### Change in volume per atom among point defects in crystals that contain tungsten

Which of 12 point defects in crystals that contain tungsten has a change in volume per atom of 3.8 %, within 0.2 %? The change in volume per atom is calculated with PBE+D3(BJ) in GPAW, one candidate at a time.

The following table gives each candidate with its distance to the site's neighbours, taken from earlier calculations.

```
candidate,crystal structure,defect,mean distance to neighbours (Å)
W2Mo2Se5S3,P3m1,"Fe-doped, cell of 36 atoms",2.3760
WMoTeSe3,P3m1,"P-doped, cell of 36 atoms",2.4155
WMoSe2S2,P3m1,"Bi-doped, cell of 24 atoms",2.6874
TiWTe2S2,P-6m2,12.5% Cl,2.4215
WMo3Se5S3,P3m1,6.67% As,2.5269
W4Te3Se5,P3m1,20% I,2.8473
WS2,P6_3/mmc,"Bi-doped, cell of 24 atoms",2.8702
NbVW2S8,Pmm2,12.5% As,2.6781
W3MoS8,P-6m2,16.7% Ta,2.4394
WSe2,P6_3/mmc,"P-doped, cell of 24 atoms",2.4125
WMo3TeSe7,Cm,"As-doped, cell of 24 atoms",2.5297
NbWSe2S2,P3m1,"Fe-doped, cell of 24 atoms",2.4107
```

Among point defects in crystals that contain tungsten, a larger distance to the site's neighbours has mostly gone with a larger change in volume per atom in earlier results, and the search uses this as a guide.

The search begins with Fe-doped W2Mo2Se5S3. Its change in volume per atom is -0.5 %.

This is too low, so a crystal with a larger distance to the site's neighbours is next: NbVW2S8 with 12.5% As, with a distance to the site's neighbours of 2.6781 Å. It gives 0.3 %.

The value is too low, so we turn to Bi-doped WS2, whose distance to the site's neighbours is larger at 2.8702 Å. Its result is 3.9 %.

This crystal meets the target of 3.8 % within the tolerance, and the search stops.